For WMo2S6 (Cm), we look for the strain along [010] under uniaxial stress that gives a density of 6.062 g/cm³ within 0.006 g/cm³. The density is calculated with GFN1-xTB, using tblite 0.8.0. For this question, the set of allowed settings is fixed: -1.5, -0.75, 0, +0.75 and +1.5 %.

The first setting tried is 0 %, which gives 6.049 g/cm³. The next run uses −0.75 % and gives 6.079 g/cm³. This choice follows from two facts: the value so far is too low, and stretching a crystal usually lowers its density. The target of 6.062 g/cm³ lies between the results of −0.75 % and 0 %. These two settings are neighbours, so there is nothing left to try between them, and neither result is within the tolerance. The closer result belongs to 0 %, at 6.049 g/cm³. By linear interpolation, the target would be reached at about −0.33 %.